## Selecting from crystals of space group C2 by formation energy

We searched 10 crystals of space group C2 for one with a formation energy of −0.71 eV/atom, within 0.07 eV/atom. Each candidate was calculated in turn with SevenNet-0 in SevenNet 0.13.0. The candidates and their mean nearest-neighbour distance, taken from earlier calculations, are given below.

```
candidate      mean nearest-neighbour distance (Å)
SnC3O8                                        1.43
LaYNb2O8                                      1.99
ZrHf5O2                                       2.23
NiCu                                          2.49
Ga2In4As5P                                    2.56
Y2Sc4AlIn3N10                                 2.22
SiGeSn2O8                                     1.75
HfSi3Ge2N8                                    1.78
Si2SnCO8                                      1.56
AlGa3Cd2S8                                    2.33
```

The choice of candidates followed a trend from earlier results for crystals of space group C2. In these, the mean nearest-neighbour distance and the formation energy mostly rise together. The first candidate is LaYNb2O8. Its formation energy is −3.12 eV/atom. The value is too low. The next candidate, Ga2In4As5P, has a larger mean nearest-neighbour distance of 2.56 Å and gives −0.26 eV/atom. A straight line through the last two results puts the target at a mean nearest-neighbour distance of about 2.47 Å. Of the remaining candidates, NiCu comes nearest (2.49 Å). It gives 0.02 eV/atom. NiCu does not follow the rule of thumb, since its result lies further from the target. The mean nearest-neighbour distance is not the only factor. To lower the result, we chose Y2Sc4AlIn3N10, whose mean nearest-neighbour distance is smaller (2.22 Å). This gives −1.12 eV/atom. The linear estimate for the mean nearest-neighbour distance is 2.32 Å. Among those left, AlGa3Cd2S8 is closest, at 2.33 Å. Its value is −0.76 eV/atom. Its value matches −0.71 eV/atom within the tolerance, so this crystal is the one we looked for.